For BaTiO3 (Amm2), the biaxial strain in the (001) plane is varied until the band gap equals 3.75 eV within 0.01 eV. Each run is a G0W0@PBE calculation in ABINIT 10.8.3. Structural relaxation was done separately, with PBEsol, prior to these calculations. Runs are available only at the following settings: -2.4, -1.2, 0, +1.2 and +2.4 %.

Starting at 0 %, the calculation gives 3.72 eV. Since the result falls short of the target and a single point gives no direction, a probe at +1.2 % follows. It returns 3.75 eV. The target of 3.75 eV is met at +1.2 %, with 3.75 eV.